Our goal is a crystal with a density of 6.07 g/cm³, within 0.20 g/cm³, chosen from 12 crystals of space group Cmcm. The calculations use PBEsol in VASP 6.6.1, and we run them for one candidate at a time.

For each candidate, the mean atomic mass is already available. The table below lists it.

| candidate | mean atomic mass (u) |
|---|---|
| InI | 120.9 |
| LaNiSi2 | 63.4 |
| CuH2ClO | 23.4 |
| V3Ru | 63.5 |
| Hg2PbP2 | 134.1 |
| SrSn4 | 112.5 |
| PbH4 | 42.2 |
| MnGa6 | 67.6 |
| YbSi | 100.6 |
| SrSn | 103.2 |
| MgZr2O5 | 35.8 |
| Rh3Te2 | 112.8 |

When we choose among the candidates, a pattern from earlier results helps. In crystals of space group Cmcm, those with a higher mean atomic mass mostly also have a higher density.

First we take Rh3Te2, for which the density is 10.63 g/cm³.

Since the value exceeds the target, the next candidate should have a lower mean atomic mass. The calculation for MgZr2O5, whose mean atomic mass is 35.8 u, gives 4.45 g/cm³.

From a straight line through the two most recent results, we aim for a mean atomic mass of about 56.0 u. The nearest candidate left is LaNiSi2, at 63.4 u, and the calculation gives 6.02 g/cm³.

That is within the tolerance, which means we have found the crystal we wanted.